# Setting the volume per atom of ZrGeO4 (I-4m2) by varying the biaxial strain in the (110) plane

At which biaxial strain in the (110) plane does the volume per atom of ZrGeO4 (I-4m2) come to 12.158 Å³, within 0.020 Å³? This question is answered here with LDA calculations in Quantum ESPRESSO 7.5. Only the settings -1.5, 0, +1.5 and +3 % were available for the runs.

At −1.5 %, the first calculation gives 12.016 Å³. It is known that stretching a crystal usually gives it more volume. As the current value was too low, this pointed towards +1.5 %, and that run returned 12.315 Å³. Drawing a straight line through the last two results, the target would be reached at about −0.1 %. The closest setting available is 0 %, and it gives 12.168 Å³. This value is sufficiently close to the target, and so no further runs were needed.